So, for SiGe2Sn3 (Imm2), we're looking for the biaxial strain in the (001) plane where the density comes out at 5.184 g/cm³, within 0.010 g/cm³. Each run is an r2SCAN calculation in VASP 6.6.1. Our options for the calculation are -2, -1, 0, +1 and +2 %. Any answer has to be one of these.

First we try -2 %, which gives 5.310 g/cm³. So far the result is too high. We know that stretching a crystal usually lowers its density. That points us to -1 %, which comes out at 5.246 g/cm³. Put a straight line through the last two results and it crosses the target around 0.0 %. The closest setting on offer is 0 %, which gives 5.186 g/cm³. So we are within the tolerance of the target and can stop here.

All the runs just described are collected below, in the order they were carried out.

| strain (%) | density (g/cm³) |
|---|---|
| -2 | 5.310 |
| -1 | 5.246 |
| 0 | 5.186 |